Calculations with PET-OMat-S in UPET are used to find the pressure at which LiF (rock salt) has a lattice parameter a of 4.04 Å, within 0.01 Å. Only the settings 0, 2.5, 5, 7.5 and 10 GPa are supported for runs.

The first run, at 0 GPa, gives 4.06 Å. It is known that pressure usually shortens the lattice parameters. As the value so far is too high, 5 GPa is the appropriate next setting. It yields 3.97 Å.

Since the runs at 0 GPa and 5 GPa bracket the target, the next run is placed at 2.5 GPa. The result is 4.01 Å. Between 0 GPa and 2.5 GPa the result passes the target of 4.04 Å, but both values stay outside the tolerance and no further setting is available. The best result is 4.06 Å, at 0 GPa. A straight line through the two results reaches the target at about 1.0 GPa.